Question: which of the 9 crystals of space group Pm has a minimum direct gap of 1.995 eV, within 0.050 eV? The minimum direct gap is calculated with r2SCAN+D3(BJ) in VASP 6.6.1, one candidate at a time. The crystal structures were relaxed beforehand with PBE+D3(BJ).

Already available for all candidates is the mean atomic mass:

| candidate | mean atomic mass (u) |
|---|---|
| SiSnSe2S2 | 61.5 |
| MgCdSn2O4 | 54.8 |
| Bi2Sb2Te3Se3 | 128.1 |
| AlGaIn2Te2Se2 | 92.4 |
| MgSnO2 | 43.8 |
| Sb2TeSeS | 96.4 |
| Bi2Sb2Te5S | 133.2 |
| Sb4S4I3Br | 89.7 |
| Sb2As2Te3Se3 | 101.3 |

Among crystals of space group Pm, a higher mean atomic mass has mostly gone with a smaller minimum direct gap in earlier results. The choice of candidate follows this trend.

The first candidate is Bi2Sb2Te5S. Its minimum direct gap: 0.534 eV. Since the last result is too low, the next candidate has a lower mean atomic mass: SiSnSe2S2, at 61.5 u, giving 1.042 eV. Too low, so a crystal with a lower mean atomic mass is next: MgSnO2, with mean atomic mass 43.8 u. It gives 1.970 eV. This meets the target of 1.995 eV, so the search ends with this crystal.